Selecting from crystals that contain barium by formation energy

Which of 11 crystals that contain barium has a formation energy of -0.85 eV/atom within 0.10 eV/atom? The formation energy is calculated with PBEsol in the unnamed code, one candidate at a time.

Each candidate's mean atomic mass, already known, is listed in the table.

```
candidate	mean atomic mass (u)
BaNa2CdSb2 (Pmc2_1)	90
BaPdO3 (P6_3/mmc)	58
BaAl2O4 (P6_322)	36
BaSrZrNbO6 (F-43m)	51
BaHfAs2 (R-3m)	116
Ba2NaRuO6 (Fm-3m)	49
BaZr2PbO6 (P4/mmm)	62
BaSrZrTiO6 (Pm)	46
BaAuSi2Ge (I4mm)	93
Ba2CdAs2 (Cmc2_1)	107
BaAlGaO4 (P6_3)	43
```

Previous results for crystals that contain barium link a higher mean atomic mass mostly to a higher formation energy, and the choice is based on this.

1. For the first candidate, BaAuSi2Ge, the formation energy is -0.47 eV/atom.
2. A lower mean atomic mass should lower the result, so BaZr2PbO6 (62 u) is calculated next, giving -2.93 eV/atom.
3. A straight line through the last two points gives a mean atomic mass of about 88 u. We take BaNa2CdSb2, whose mean atomic mass of 90 u is nearest among those left, and obtain -0.62 eV/atom.

Based on the results so far and the search rule, the wanted crystal should have a mean atomic mass between 62 u and 90 u, but none of the untried candidates falls in this range. The closest result was that of BaNa2CdSb2, -0.62 eV/atom.